Which of 13 sheets that contain tungsten has an energy above the bulk of 0.586 J/m², within 0.020 J/m²? The energy above the bulk is calculated with PET-OMAD-S+D3(BJ) in UPET 0.3.1, one candidate at a time.

Earlier calculations give the following values of mean nearest-neighbour distance for the candidates:

```
candidate          form  mean nearest-neighbour distance (Å)
W2Mo2SeS7      2 layers                                2.393
WMoO4      single layer                                2.016
W2MoS6         2 layers                                2.386
WTeS           5 layers                                2.503
WMoS4      single layer                                2.386
WMoTe2S2       3 layers                                2.495
W3SeS5     single layer                                2.405
WSe2           2 layers                                2.512
WMoSe4         2 layers                                2.506
W5Se4S6        2 layers                                2.418
WMoSe2S2       2 layers                                2.423
W2TeS3     single layer                                2.443
Cu2WS4     single layer                                2.247
```

The choice is guided by earlier results for sheets that contain tungsten: where the mean nearest-neighbour distance is larger, the energy above the bulk is mostly higher as well.

WMoS4 comes first and gives 0.894 J/m².

To bring the value down, WMoO4 with a smaller mean nearest-neighbour distance (2.016 Å) is calculated next: 0.549 J/m².

The result is too low, so Cu2WS4 follows, with a larger mean nearest-neighbour distance of 2.247 Å. It yields 0.583 J/m².

This crystal meets the target 0.586 J/m² within the tolerance and ends the search after three runs.